# Matching a target mean nearest-neighbour distance within a set of crystals of space group Pmmn

The task is to find, among 13 crystals of space group Pmmn, a crystal with a mean nearest-neighbour distance of 2.93 Å within 0.04 Å. We calculate one candidate after another with PBEsol, using Quantum ESPRESSO 7.5.

The following table gives the mean atomic mass for each candidate, which is known before the search.

| candidate | mean atomic mass (u) |
|---|---|
| InSb | 118.3 |
| Al2RuN3 | 32.8 |
| Ta2O5 | 63.1 |
| Nb2CN | 53.0 |
| Ti3Al | 42.6 |
| BaFe2S2O | 54.9 |
| ZrNbN2 | 53.0 |
| Cs3AuGe4 | 110.8 |
| V2O5 | 26.0 |
| Nb2O5 | 38.0 |
| TiNiSi2 | 40.7 |
| MgPbS2 | 73.9 |
| Ti3Si | 42.9 |

Earlier results show a trend for crystals of space group Pmmn. When their mean atomic mass is higher, their mean nearest-neighbour distance is mostly larger as well, so I let this guide the choice. The first candidate is BaFe2S2O, and its mean nearest-neighbour distance is 2.15 Å. With the result below the target, we turn to a higher mean atomic mass. The candidate Cs3AuGe4 has a mean atomic mass of 110.8 u and gives 2.94 Å. The result falls within the tolerance, so this is the crystal the search is after.